Calculations with PBEsol in VASP were used to determine the strain along [100] under uniaxial stress at which the uniaxial stress of Zn3Pt3Sn2 (Pmm2) reaches 0.515 GPa, within 0.100 GPa. No settings other than -2, -1, +1 and +2 % were considered in the calculations.

The value obtained in the first run, at -2 %, is -0.797 GPa.

The next run used +1 %, which gave 0.491 GPa. This setting was chosen on the side indicated by physics, since more stretching needs more tensile stress and the preceding value was too low.

The deviation from the target is within the tolerance. The search was therefore closed.